My goal was to find, among 9 crystals that contain sulfur, one whose maximum zone-centre phonon frequency without LO shift comes to 417.89 cm⁻¹ within 10.00 cm⁻¹. I ran PET-MAD-S 1.6+D3(BJ) calculations in UPET 0.3.1 for one candidate at a time.

The table below lists the mean nearest-neighbour distance of each candidate, which I took from earlier calculations.

```
candidate  structure  mean nearest-neighbour distance (Å)
Ga4Te2SeS       P3m1                                2.482
SiS2        P4_2/nmc                                2.147
ZrHf3Se7S         Cm                                2.626
Sb2SeSI2      P2_1/m                                2.740
ZnAlBS4          I-4                                2.034
TiSnS4           I-4                                2.293
Lu2BeP2S       P-6m2                                2.346
WMoSe3S       Pmn2_1                                2.487
MgCdHgS3        P3m1                                2.492
```

Earlier results for crystals that contain sulfur show that those with a larger mean nearest-neighbour distance mostly have a lower maximum zone-centre phonon frequency without LO shift, so I used that to guide my choice.

The first candidate was ZnAlBS4. Its maximum zone-centre phonon frequency without LO shift is 646.57 cm⁻¹. Too high. Next I took TiSnS4, whose mean nearest-neighbour distance is larger (2.293 Å), and got 416.27 cm⁻¹. So this is the crystal I was looking for, and I stopped after two runs.